At which strain along [1-100] under uniaxial stress does HfVCN (R3m) reach a volume per atom of 10.27 Å³, within 0.01 Å³? We settle this with PBEsol calculations done in VASP 6.6.1. We can run the calculation at -1.5, -0.75, 0, +0.75 and +1.5 %, but not at settings between these values.

Our first calculation was done at 0 %. It gives 10.20 Å³. Our current value was too low. Physics helps here: stretching a crystal usually gives it more volume. That fixes the side of the next setting, +0.75 %, and the run there gave 10.24 Å³. Drawing a straight line through the last two results puts the target at roughly +1.31 %. The next run was therefore at +1.5 %, the nearest available setting, and gives 10.28 Å³. That result falls inside the tolerance, and the search ends after three runs.